Finding the pressure for a set Fermi velocity in Ga2AgAu (Heusler)

This entry finds the pressure at which the Fermi velocity of Ga2AgAu (Heusler) reaches 11.0 ×10⁵ m/s, within 0.1 ×10⁵ m/s. Calculations with PBE in CP2K supply each value. Runs are possible at 0, 3, 6 and 12 GPa only.

The initial setting is 0 GPa, and the result is 11.5 ×10⁵ m/s.

The first result, from a setting at the end of the range, lies above the target. The remaining settings all lie on one side, and the search picks 6 GPa from them. This run returns 11.1 ×10⁵ m/s.

The value falls within the tolerance of the target, which ends the search.